Suppose we need a crystal with an elastic constant C11 of 682.3 GPa, within 20.0 GPa, and we have 10 crystals of four elements to choose from. The elastic constant C11 is calculated with PBEsol in the unnamed code, one candidate at a time. For each candidate we also know the volume per atom from previous calculations. These values are collected in the following table.

| candidate | structure | volume per atom (Å³) |
|---|---|---|
| TiAlCuW | F-43m | 14.4 |
| HfZnCu2S4 | I-42m | 19.2 |
| Ba2TiPbO6 | Fm-3m | 13.9 |
| AlWMoC | P3m1 | 12.9 |
| BaYSe2F | P4/mmm | 26.4 |
| Zr3NbC2N2 | R-3m | 11.8 |
| LiTaCu2Se4 | P-42m | 24.1 |
| ZnInAsSe | R3m | 25.4 |
| Ta2W2CN3 | P3m1 | 10.4 |
| Zn3Be2SeS4 | I-4m2 | 17.7 |

Earlier work on crystals of four elements shows a trend that helps here, since a larger volume per atom tends to come with a lower elastic constant C11. Following this trend, we can pick the next candidate more sensibly. A first calculation for ZnInAsSe gives 97.6 GPa. The result is too low. Following our rule, we turn to Ta2W2CN3, which has a smaller volume per atom of 10.4 Å³, and obtain 679.5 GPa. That is close enough to 682.3 GPa, which makes this crystal the one we wanted. We needed two runs to find it.